# Search over strain along [100] under uniaxial stress for a target transverse strain of Si2GeO6 (C222)

The task was to determine at which strain along [100] under uniaxial stress Si2GeO6 (C222) has a transverse strain of 0.258 % to within 0.030 %. I answered it with rigid-ion Morse runs in LAMMPS 22 Jul 2025. Only the settings -1, -0.5, +0.5 and +1 % are open to me for calculations.

I began with a run at +0.5 %, which gave -0.166 %. The value so far is too low. Since a crystal that is stretched in one direction usually shrinks across it, I moved to -1 %, which gave 0.331 %.

Since -1 % and +0.5 % bracket the target, I tried -0.5 %, between them, and got 0.166 %. This search stops without a setting that meets the tolerance. The target of 0.258 % falls between the results of the adjacent settings -1 % and -0.5 %, and neither is close enough. The best available is -1 %, which gave 0.331 %. A linear estimate between them places the target at about -0.78 %.